Solving for the pressure at which Pd2Si (P6_3/mmc) reaches a target change in volume per atom

Task: find the pressure that brings the change in volume per atom of Pd2Si (P6_3/mmc) to −0.957 %. The result may deviate by 0.100 %. We compute with PET-OMat-S in UPET. We can run the calculation at 1.5, 3, 4.5 and 6 GPa, and at no other setting.

A run at 4.5 GPa comes first. It returns −2.540 %. The value is too low. With one run, the direction is unclear. We add a run at 3 GPa, with result −1.743 %. From the last two runs, a straight line gives about 1.5 GPa. We take 1.5 GPa, the nearest setting. It returns −0.901 %. This is within the tolerance. The search ends.